We want the strain along [001] under uniaxial stress at which ZnCu2SnSe3S (P1) has a volume per atom of 21.795 Å³, to within 0.008 Å³. To find it we run PBEsol in VASP 6.6.1 at several settings. Only -1.5, -1, -0.5 and 0 % are available as settings for a run.

A first calculation at 0 % yields 21.849 Å³. Our last value was too high, and since stretching a crystal usually gives it more volume, we know where to look next. The run at -0.5 % gives 21.811 Å³. Going further in the same direction, we run at -1 % and obtain 21.772 Å³. Between the neighbouring settings -1 % and -0.5 % the result passes through 21.795 Å³, but neither run lands within the tolerance. The nearest is -0.5 % with 21.811 Å³. A straight line between the two results puts the crossing at about -0.71 %. No setting is found.